## Screening crystals of space group P3m1 for a target band gap

The target was a band gap of 2.285 eV, within 0.100 eV, and the candidates were 11 crystals of space group P3m1. I calculated them one at a time with G0W0@LDA in ABINIT 10.8.3. I used structures that had been relaxed beforehand with PBEsol.

The table below gives the known mean atomic mass of each candidate.

| candidate | mean atomic mass (u) |
|---|---|
| ScBiO3 | 60 |
| GaAlP2 | 40 |
| SrGaSnH | 69 |
| ZnCdTe2 | 108 |
| YAlGaN3 | 38 |
| Al3SbAs2 | 59 |
| AlGaInN3 | 42 |
| ZnCdHgS3 | 79 |
| ScAl2N3 | 23 |
| AlGa2AsP2 | 51 |
| AlBN2 | 16 |

I relied on a trend seen in earlier results for crystals of space group P3m1: a higher mean atomic mass mostly came with a smaller band gap. I started with Al3SbAs2, which gave 1.158 eV. That was too low, so I took a crystal with a lower mean atomic mass next: GaAlP2, with a mean atomic mass of 40 u. It gave 2.265 eV. The result was within the tolerance, so the search among the crystals ended here after two runs.